### The volume per atom of AlRu (CsCl type) as a function of biaxial strain in the (001) plane

This section reports on a search for the biaxial strain in the (001) plane at which AlRu (CsCl type) attains a volume per atom of 13.41 Å³, with a tolerance of 0.02 Å³. All runs use PBEsol in VASP. Only the settings 0, +0.8, +1.6 and +2.4 % are open to calculation in the present work.

The initial run was made at 0 % and produced 13.18 Å³.
The value obtained so far is too low. Since stretching a crystal usually gives it more volume, the next run was made at +1.6 %, which gives 13.40 Å³.
This lies within the tolerance of the target, and the search is concluded after two runs.